Searching films that contain lead for a chosen ionisation energy

Among 13 films that contain lead, one with an ionisation energy of 6.068 eV within 0.100 eV is the goal. We compute the ionisation energy candidate by candidate with PBEsol in Quantum ESPRESSO. Earlier calculations give the band gap of each candidate, as the table below lists.

\begin{tabular}{lrrr}
\hline
candidate & crystal structure & film & band gap (eV) \\
\hline
Li2MgPb(0001) & P6\_3/mmc & 4.3 Å & 0.25 \\
SnPbTe2(110) & P4/mmm & 12.7 Å & 0.53 \\
CdPb3S4(11-20) & R-3m & 10.2 Å & 0.57 \\
WPbO4(001) & I4\_1/a & 11.9 Å & 3.05 \\
PbO2(001) & rutile & 5.1 Å & 0.20 \\
ZnPbPF(100) & P4/nmm & 5.9 Å & 0.77 \\
Pb2TeSe(010) & Pmc2\_1 & 7.5 Å & 0.96 \\
Pb2TeS(11-20) & R-3m & 4.4 Å & 1.48 \\
PbSO3(001) & Pnma & 13.5 Å & 3.48 \\
CdPbSe2(11-20) & R-3m & 8.3 Å & 0.99 \\
Pb3Te2Se(10-10) & P-3m1 & 11.6 Å & 0.38 \\
Pb4TeSeS2(100) & C2/m & 14.0 Å & 1.08 \\
Pb4TeSe2S(100) & I4/mmm & 9.2 Å & 0.34 \\
\hline
\end{tabular}

Earlier results indicate that, within films that contain lead, the ionisation energy is mostly higher where the band gap is larger. This trend guides the selection.

1. First in line is Li2MgPb(0001), with a calculated ionisation energy of 2.815 eV.
2. That is too low, so the next candidate has a larger band gap: PbSO3(001), at 3.48 eV. It gives 6.079 eV.

This crystal fits the target of 6.068 eV, and the search concludes after two runs in total.